# Matching a target band gap within a set of crystals of space group Pnnm

We search 11 crystals of space group Pnnm for a crystal with a band gap of 0.414 eV, accepting deviations up to 0.070 eV. Each candidate is calculated separately with PBE in VASP 6.6.1. Earlier calculations provide the formation energy for every candidate, and these values are collected in the table below.

```
candidate  formation energy (eV/atom)
La4S3N2                         −1.95
MoP2O8                          −1.94
AlInCu2O4                       −1.55
La4Se3N2                        −1.86
Mg3B2S6                         −0.93
P2TeO8                          −1.51
FeP2                            −0.56
La4Te3N2                        −1.58
NiSb2                           −0.20
Ga2SiO5                         −2.18
FeB4                            −0.17
```

In earlier results for crystals of space group Pnnm, those with a higher formation energy have mostly shown a smaller band gap, and the selection of candidates relies on this.

The calculation for La4S3N2, the first candidate, yields 1.182 eV. Because the last result is too high, we move to AlInCu2O4, whose formation energy of −1.55 eV/atom is higher. The calculation yields 0.993 eV. The straight line through the last two results hits the target near −0.32 eV/atom in formation energy. Of the crystals left, NiSb2 is nearest, with −0.20 eV/atom. It comes out at 0.000 eV. By a straight line through the last two results, the target lies near a formation energy of −0.76 eV/atom. Mg3B2S6 comes closest among the rest (−0.93 eV/atom) and gives 1.791 eV. From the last two results on a straight line, the target lies at about −0.37 eV/atom in formation energy. The run on FeP2 (−0.56 eV/atom) gives 0.406 eV. Since the value falls inside the tolerance, the search ends here with this crystal as the one sought.